## Search over share of Bi replaced by Sb for the target lattice parameter a of Bi2TeO2 (I4/mmm)

The question is which share of Bi replaced by Sb gives Bi2TeO2 (I4/mmm) a lattice parameter a of 3.935 Å, within 0.002 Å. It was answered by calculations with PBEsol in the unnamed code. Calculations are available only at the following settings: 0, 5.56, 10 and 25 %.

Starting from 5.56 %, the first result is 3.959 Å. That is too high, and one run alone does not show which way to move, so a second run was made at 10 %. It gives 3.957 Å.

The change went the right way but too little. Pushing on to 25 % gives 3.935 Å. That is close enough to the target of 3.935 Å, and the search ends.

Each run discussed above appears in the table below, in the order it was performed.

| share replaced (%) | a (Å) |
|---|---|
| 5.56 | 3.959 |
| 10 | 3.957 |
| 25 | 3.935 |